Which value of the strain along [001] under uniaxial stress brings SnBi2Te4 (I-4m2) to the wanted volume per atom

To see where the volume per atom of SnBi2Te4 (I-4m2) comes to 36.334 Å³ within 0.030 Å³, I varied the strain along [001] under uniaxial stress and calculated each case with rev-vdW-DF2 in CP2K 2026.2. Runs are possible only at -1, -0.5, 0, +0.5 and +1 %.

My first run, at 0 %, gave 36.600 Å³.
The value so far was too high. Since stretching a crystal usually gives it more volume, I knew which side to go to, and the next run at −0.5 % gave 36.431 Å³.
The last two runs, joined by a straight line, point to about −0.79 %. I went with −1 %, the closest I could do, which gave 36.260 Å³.
I ended without a setting that works. −1 % and −0.5 % are adjacent settings whose results bracket 36.334 Å³, yet both miss the tolerance. −1 % comes closest at 36.260 Å³, and interpolating linearly puts the target near −0.78 %.